The question is at which pressure the mean nearest-neighbour distance of InAuTeS (R3m) reaches 2.5018 Å, within 0.0020 Å. Calculations with PET-MAD-S 1.6 in UPET 0.3.1 answer it. Calculations are available only at 0, 1.5, 3 and 4.5 GPa, so the answer must be chosen from these settings.

The search begins at 3 GPa with a value of 2.5134 Å. It is known that pressure usually brings the atoms closer together. The present value is too high, so the search moves to 4.5 GPa and obtains 2.5018 Å. This agrees with the target of 2.5018 Å within the tolerance, so the search ends after two runs.